This section determines, by r2SCAN calculations in GPAW, the share of Al replaced by Si that brings the density of states near the Fermi level of Ta3Al5 (P4/mmm) to 0.383 states/eV per atom with a tolerance of 0.004 states/eV per atom. The set of permitted settings is limited to 0, 5, 10 and 20 %, and any run must use one of these.

Run one is made at 20 % and gives 0.463 states/eV per atom. Next is 10 %, which gives 0.424 states/eV per atom. It was chosen because the first run, at an extreme of the range, gave a value above the target, so only one side of the range was left to search. The change was in the right direction but too small. A run further along, at 5 %, gives 0.400 states/eV per atom. A straight line through the last two runs reaches the target at about 1.5 %. The nearest available setting is 0 %, which gives 0.382 states/eV per atom. The result is within tolerance, which concludes the search.

The runs described above are listed in the table below in the order in which they were carried out.

```
share replaced (%)  DOS within 0.4 eV of the Fermi level (states/eV per atom)
20                                                                      0.463
10                                                                      0.424
5                                                                       0.400
0                                                                       0.382
```